At which biaxial strain in the (001) plane does NiSi (Pmmn) reach a volume per atom of 11.58 Å³, within 0.02 Å³? Runs with PET-OMat-S in UPET answer this. We can compute at -0.75, 0, +0.75 and +1.5 %, and at no setting in between.

Run 1: −0.75 %, result 11.45 Å³. As stretching a crystal usually gives it more volume, a value that is too low calls for a step toward +0.75 %. That run gives 11.69 Å³. Drawing a line through the last two results gives about +0.06 %. At 0 % the result is 11.57 Å³. That meets the target of 11.58 Å³ within tolerance. Search closed after three runs.